Of 11 films that contain lanthanum, the aim was to identify one with a density of states near the Fermi level of 0.50 states/eV per atom, to within 0.03 states/eV per atom. The density of states near the Fermi level was obtained with r2SCAN in the unnamed plane-wave code, candidate by candidate. The mean nearest-neighbour distance of each candidate was already known from earlier calculations and is listed below.

```
candidate         crystal structure                     film  mean nearest-neighbour distance (Å)
LaMg2Zn2(100)                I4/mmm                    8.6 Å                                2.730
LaNiBP(100)                  P4/nmm                    8.1 Å                                2.150
LaPd2Sb2(100)                P4/nmm                    4.6 Å                                2.736
LaIrP(110)                   I4_1md                    8.7 Å                                2.541
La3Ce2C10(110)                    –  14 Å, Ce at the surface                                1.742
La2CoCuO6(11-20)                R-3                    5.5 Å                                1.941
LaLu(11-20)                       –  11 Å, La at the surface                                3.412
LaScTe(100)                  P4/nmm                    8.9 Å                                3.132
Ba5LaAl4Si4(010)                  –  10 Å, La at the surface                                2.862
La2BiTe(101)               I4_1/amd                   11.6 Å                                3.176
LaInO(100)                   P4/nmm                   10.1 Å                                2.517
```

In selecting candidates, I relied on the trend found earlier for films that contain lanthanum: those with a larger mean nearest-neighbour distance mostly showed a higher density of states near the Fermi level.

The search began with LaInO(100), which gave 0.21 states/eV per atom. This was too low, so a crystal with a larger mean nearest-neighbour distance was tried next: Ba5LaAl4Si4(010), with a mean nearest-neighbour distance of 2.862 Å. It gave 0.71 states/eV per atom. A straight line through the last two results placed the target at a mean nearest-neighbour distance of about 2.717 Å. Of the remaining candidates, LaMg2Zn2(100) came nearest, with 2.730 Å, and gave 0.74 states/eV per atom. For LaMg2Zn2(100) the result went the wrong way, which showed that the mean nearest-neighbour distance alone did not determine the outcome. The search was nevertheless continued. Since the result was too high, the next candidate was chosen with a smaller mean nearest-neighbour distance. This was LaIrP(110) (2.541 Å), which gave 0.50 states/eV per atom. The calculation for LaIrP(110) gave 0.50 states/eV per atom, which met the target of 0.50 states/eV per atom after four runs.